The target is a volume per atom of 18.0 Å³, within 0.8 Å³. There are 12 crystals of two elements to choose from. Each is calculated in turn with RPBE in VASP.

The mean atomic mass is known for all candidates. It is listed below.

```
candidate,structure,mean atomic mass (u)
CdSe,wurtzite,96
CuO,P4/mmm,40
Al2Au,antifluorite,84
MgO2,Pa-3,19
HfGe,CsCl type,126
Ni3Si,Cu3Au type,51
GdIn3,Cu3Au type,125
Li2Se,antifluorite,31
BeSe,zinc blende,44
SrCl2,fluorite,53
SnTe3,Fm-3m,125
InBi,P4/nmm,162
```

Among crystals of two elements, a higher mean atomic mass mostly goes with a larger volume per atom. This follows from earlier results and guides the search.

For GdIn3, the first candidate, the calculated volume per atom is 26.6 Å³. The result is above the target. The next choice is Al2Au, with a lower mean atomic mass of 84 u. It gives 18.9 Å³. This is too high, so the next candidate has a lower mean atomic mass: SrCl2, with 53 u. It gives 30.9 Å³. This goes against the rule of thumb. SrCl2 moved the result away from the target, so other factors besides the mean atomic mass matter. The search continues. Since the value is too high, we move to a lower mean atomic mass. The candidate is MgO2 (19 u), which gives 10.1 Å³. By a linear estimate, the target needs a mean atomic mass of about 32 u. Among the remaining crystals, Li2Se is closest at 31 u. Its result is 18.7 Å³. This matches the target of 18.0 Å³. The search stops with this crystal.